Goal: an electron affinity of 3.28 eV for SiGe (Pmma), within 0.04 eV, by tuning the thickness of a hydrogen-capped film with (100) faces. Calculations: HSE06@PBE in GPAW. The structures are not relaxed at this level. I took them from a PBE relaxation done beforehand. The settings open to me are 4, 7.9, 11.9 and 15.8 Å, and nothing else.

The first run, at 4 Å, gives 2.59 eV.

My starting point was already at the end of the range, and the result there was too low. That leaves only one direction to go, so the next run was 11.9 Å, which gave 3.28 eV. Close enough to 3.28 eV. Search done.